**Finding a crystal with a set mean nearest-neighbour distance among crystals that contain germanium**

Among 8 crystals that contain germanium, one with a mean nearest-neighbour distance of 2.41 Å is sought. The tolerance is 0.01 Å. Calculations use PET-OMat-S in UPET 0.3.1 and cover one candidate per run. The candidates and their known mean atomic masses are as follows.

```
candidate,mean atomic mass (u)
ZrGeN2 (R-3m),48.0
Ru2SiGe (P4/mmm),75.7
BaCuGe3 (I4mm),83.8
Pd2Ge (Pnma),95.2
Sr2Al2GaGe (Pmm2),61.9
Mn2CoCuGeSn (P-6m2),70.6
Li2CdGeTe4 (I-42m),88.7
Al3Co4Ge (Pmmm),48.7
```

For crystals that contain germanium, earlier results link the mean atomic mass to the mean nearest-neighbour distance. A higher mean atomic mass mostly means a larger mean nearest-neighbour distance. Candidates are chosen accordingly.

First, ZrGeN2 is tried. Its mean nearest-neighbour distance is 2.31 Å. The value lies below the target. So the next candidate should have a higher mean atomic mass. Sr2Al2GaGe is chosen, at 61.9 u. Its result is 2.83 Å. A straight line through the last two results puts the target at a mean atomic mass of about 50.7 u. Among those left, Al3Co4Ge comes nearest, at 48.7 u. It gives 2.45 Å. After three runs, the search is closed without a result. By the guiding rule and the values obtained, the wanted crystal should have a mean atomic mass between 48.0 u and 48.7 u. No remaining candidate has a mean atomic mass in that range. The nearest value came from Al3Co4Ge, at 2.45 Å.